Finding a target band gap among crystals that contain phosphorus

This search covers 11 crystals that contain phosphorus. The target is a band gap of 1.23 eV, within 0.04 eV. We run HSE06@PBE in GPAW for one candidate at a time. The structures used here come from an earlier relaxation with PBEsol, which is another method.

Below is the mean atomic mass of each candidate. These values are already known.

| candidate | structure | mean atomic mass (u) |
|---|---|---|
| AlPS4 | I-4 | 31.0 |
| Al2Ga3P5 | Cm | 41.8 |
| Al5As3P2 | Imm2 | 42.2 |
| Mg6SbPN2 | P4/mmm | 32.7 |
| Mg2Si2As3P | C2 | 45.1 |
| BaCd2P2 | P-3m1 | 84.8 |
| Al2Ga2SbAsP2 | P-4 | 56.5 |
| AuPTe2O8 | P2 | 50.9 |
| Al3Sb2P | Cmc2_1 | 59.2 |
| Al5GaP6 | Pm | 32.5 |
| OsP4 | P2_1/c | 62.8 |

Which candidate comes next? For crystals that contain phosphorus, earlier results help. A higher mean atomic mass there mostly means a smaller band gap. First we calculate Al5As3P2. Its band gap is 2.08 eV. Too high. We move to a higher mean atomic mass and choose OsP4, whose mean atomic mass is 62.8 u. The result is 1.24 eV. This value is close enough to 1.23 eV. We have found our crystal.